### Search among crystals of space group P4/mmm that contain nickel for a prescribed longitudinal speed of sound

Target: a longitudinal speed of sound of 5.29 km/s within 0.04 km/s, among 11 crystals of space group P4/mmm that contain nickel. Each candidate was calculated individually with EAM using LAMMPS 22 Jul 2025.

Known values of the mean atomic mass for the candidates are as follows.

```json
[
  {"candidate": "CoNi2Pt3", "mean atomic mass (u)": 126.9},
  {"candidate": "Co6NiPt", "mean atomic mass (u)": 75.9},
  {"candidate": "FeNi2Pd", "mean atomic mass (u)": 69.9},
  {"candidate": "Fe3Co4Ni5", "mean atomic mass (u)": 58.1},
  {"candidate": "Co2NiPt", "mean atomic mass (u)": 92.9},
  {"candidate": "Al5Ni", "mean atomic mass (u)": 32.3},
  {"candidate": "FeNi6Pt", "mean atomic mass (u)": 75.4},
  {"candidate": "Fe2NiPt", "mean atomic mass (u)": 91.4},
  {"candidate": "Fe4Ni3Pt", "mean atomic mass (u)": 74.3},
  {"candidate": "FeCoNiPt", "mean atomic mass (u)": 92.1},
  {"candidate": "NiCu2Ag", "mean atomic mass (u)": 73.4}
]
```

Among crystals of space group P4/mmm that contain nickel, a higher mean atomic mass has mostly gone with a lower longitudinal speed of sound in earlier results, and the selection was made accordingly.

1. The search starts with NiCu2Ag, which gives 3.95 km/s.
2. This is below the target, so a crystal with a lower mean atomic mass was chosen next: Al5Ni, whose mean atomic mass is 32.3 u. It gives 6.00 km/s.
3. Since the value exceeds the target, Fe3Co4Ni5 was taken next because of its higher mean atomic mass of 58.1 u. The result is 5.30 km/s.

Fe3Co4Ni5 meets the target with 5.30 km/s, after three runs.